Which of 9 crystals that contain oxygen has a band gap of 5.49 eV (tolerance 0.10 eV)? Candidates are evaluated sequentially with PBEsol in the unnamed plane-wave code. From earlier calculations, the candidates have the following formation energies:

| candidate | formation energy (eV/atom) |
|---|---|
| CaCdSi2O6 (C2/c) | -2.615 |
| Rb2KTa2NbO9 (P3m1) | -2.639 |
| Si2GeSnO8 (P2/m) | -2.170 |
| SrCoTeO (Cmcm) | -1.084 |
| RuWO5 (P4/nmm) | -1.440 |
| Zn2CdWO6 (Imm2) | -1.459 |
| LiNbVO4 (P4_322) | -2.319 |
| Na2Nb4O11 (C2/m) | -2.592 |
| SiO2 (P6_422) | -2.845 |

Previous results for crystals that contain oxygen establish a tendency for the band gap to be smaller where the formation energy is higher. The search makes use of this.

The first calculation, for CaCdSi2O6, yields 3.53 eV.

The value falls short of the target. SiO2, whose formation energy is lower at -2.845 eV/atom, is calculated next. It gives 5.54 eV.

With this result, the crystal matching the target of 5.49 eV is found.